**The strain along [001] under uniaxial stress at which BaSrTi2O6 (P4/mmm) reaches the wanted volume per atom**

I looked for the strain along [001] under uniaxial stress at which BaSrTi2O6 (P4/mmm) has a volume per atom of 12.278 Å³, within 0.008 Å³. The runs used PET-MAD-S 1.6 in UPET. The calculations can only be done at -0.8, 0, +0.8 and +1.6 %, so those are the values to pick from.

I began with a run at 0 %. It came out at 12.334 Å³.

The value is too high. From physics, stretching a crystal usually gives it more volume. So the next run uses -0.8 %. The result is 12.281 Å³. This lies within the tolerance of the target. The search took two runs.